Among 12 chlorine-doped crystals, we look for one with a substitution energy of 1.488 eV within 0.200 eV, calculating the substitution energy with SevenNet-0 in SevenNet 0.13.0 for one candidate at a time.

Earlier calculations give the distance to the site's neighbours of each candidate, as the following table lists.

<table>
<tr><th>candidate</th><th>crystal structure</th><th>defect</th><th>mean distance to neighbours (Å)</th></tr>
<tr><td>InCuSe2</td><td>I-42d</td><td>Cl-doped, cell of 32 atoms</td><td>2.9374</td></tr>
<tr><td>Ba2SrZr2SnO9</td><td>Cmmm</td><td>Cl-doped, cell of 30 atoms</td><td>2.4910</td></tr>
<tr><td>KO</td><td>P-62m</td><td>Cl-doped, cell of 36 atoms</td><td>2.8938</td></tr>
<tr><td>Zr3TiTe8</td><td>–</td><td>Cl-doped, sheet, cell of 36 atoms</td><td>2.6886</td></tr>
<tr><td>Zr6CN3</td><td>R3</td><td>Cl-doped, cell of 40 atoms</td><td>2.5096</td></tr>
<tr><td>Be3CuO4</td><td>Amm2</td><td>Cl-doped, cell of 32 atoms</td><td>2.1510</td></tr>
<tr><td>Si</td><td>Cmcm</td><td>Cl-doped, cell of 60 atoms</td><td>2.7740</td></tr>
<tr><td>PbS</td><td>rock salt</td><td>Cl-doped, cell of 32 atoms</td><td>3.1630</td></tr>
<tr><td>ScTaO4</td><td>I-4m2</td><td>Cl-doped, cell of 30 atoms</td><td>2.5280</td></tr>
<tr><td>YScSiO5</td><td>C2</td><td>Cl-doped, cell of 32 atoms</td><td>2.0865</td></tr>
<tr><td>Ga3InCd2O8</td><td>R-3m</td><td>Cl-doped, cell of 28 atoms</td><td>2.5556</td></tr>
<tr><td>Zr3TiO8</td><td>I-42m</td><td>Cl-doped, cell of 24 atoms</td><td>2.5903</td></tr>
</table>

Earlier results for chlorine-doped crystals show that those with a larger distance to the site's neighbours mostly have a lower substitution energy. This guides the choice of candidates.

The first candidate is Cl-doped Zr3TiTe8, and its substitution energy comes out as −1.329 eV.

To bring the result up, we take a crystal with a smaller distance to the site's neighbours, namely Cl-doped Be3CuO4 at 2.1510 Å. Its result is 1.465 eV.

With this value within the tolerance, the search has found its crystal after two runs.